**Searching films with (100) faces for a chosen minimum direct gap**

To find a minimum direct gap of 3.3 eV, within 0.1 eV, among 11 films with (100) faces, we evaluate the candidates one at a time with PBE in VASP.

The table below collects the mean nearest-neighbour distance of every candidate, taken from earlier calculations.

```
candidate        crystal structure    film  mean nearest-neighbour distance (Å)
KLi2PS4(100)                 I-42m  16.3 Å                                2.307
Al2GaAs2P(100)                Imm2   8.0 Å                                2.394
Ga2SbP(100)                 Pmn2_1   6.2 Å                                2.440
AlGa2P2N(100)                 Imm2   7.3 Å                                2.127
TiO2(100)                 P4_2/mnm   7.0 Å                                1.883
ZrHfTi2O8(100)               I-4m2   3.4 Å                                1.870
SiO2(100)                 I4_1/amd   5.3 Å                                1.694
Sr2HfTiO6(100)                I4/m   8.5 Å                                2.057
ZnAg2SiSe4(100)                I-4   9.0 Å                                2.369
B3AsN2(100)                   Imm2   5.7 Å                                1.535
Al2Ga3AsP4(100)               Imm2   5.9 Å                                2.370
```

Among films with (100) faces, a larger mean nearest-neighbour distance mostly goes with a smaller minimum direct gap, as earlier results show. The search uses this to pick candidates.

A calculation for KLi2PS4(100), the first candidate, yields 2.4 eV. To raise the result, the next candidate is Sr2HfTiO6(100), whose mean nearest-neighbour distance of 2.057 Å is smaller. It gives 2.9 eV. A linear estimate calls for a mean nearest-neighbour distance of about 1.857 Å. The nearest candidate still untried is ZrHfTi2O8(100), at 1.870 Å, and its result is 3.3 eV. This crystal fits the target of 3.3 eV, and the search concludes after three runs in total.